We determine the pressure for which the volume per atom of La2AuSi3Ge3 (Amm2) equals 21.28 Å³ within 0.05 Å³, and we do so by running PET-MAD-S 1.6 calculations in UPET 0.3.1. Only the settings 0, 1, 2 and 4 GPa are open to us for calculations.

The search starts at 0 GPa, where the result is 21.84 Å³. The current value is too high, and pressure lowers the volume per atom. The next setting is therefore 1 GPa. It returns 21.54 Å³. Drawing a straight line through the last two results, we place the target at about 1.9 GPa. At 2 GPa, the nearest setting we can use, the result is 21.25 Å³. Since the value is within the tolerance, the search ends.